The share of Ca replaced by Cd required for CaF2 (fluorite) to have a volume per atom of 13.16 Å³, within a tolerance of 0.01 Å³, is found through a series of PBEsol calculations in VASP. Calculations are available only at the settings 0, 25, 50, 75 and 100 %.

The opening run is made at 50 % and gives 13.23 Å³.
To learn which way to move from a value above the target, a second calculation is carried out at 100 %. It gives 13.09 Å³.
A linear estimate from the last two results places the target near 75 %. The closest setting available, 75 %, yields 13.16 Å³.
This satisfies the tolerance, which concludes the search.

In the order in which they were performed, the runs are as follows.

| share replaced (%) | volume per atom (Å³) |
|---|---|
| 50 | 13.23 |
| 100 | 13.09 |
| 75 | 13.16 |